**Selecting a crystal by its band gap from among crystals with the wurtzite structure**

We search 13 crystals with the wurtzite structure for one whose band gap equals 1.774 eV within 0.200 eV. Each candidate requires a calculation with r2SCAN+D4, carried out in the unnamed plane-wave code.

The following table gives the volume per atom of the candidates, as obtained in earlier calculations.

| candidate | volume per atom (Å³) |
|---|---|
| InP | 25.507 |
| BP | 11.551 |
| AlP | 20.375 |
| GaN | 11.257 |
| GaSb | 28.427 |
| MgO | 11.698 |
| CdS | 25.110 |
| AlN | 10.320 |
| CdTe | 34.825 |
| BN | 5.862 |
| ZnS | 19.366 |
| GaP | 20.015 |
| SiC | 10.268 |

Earlier results for crystals with the wurtzite structure show that those with a larger volume per atom mostly have a smaller band gap. This guides the choice of the next candidate. We begin with ZnS, which gives 2.830 eV. Since the value lies above the target, CdS follows, with its larger volume per atom of 25.110 Å³. It yields 1.662 eV. Since this is within the tolerance, this crystal is the one that was looked for.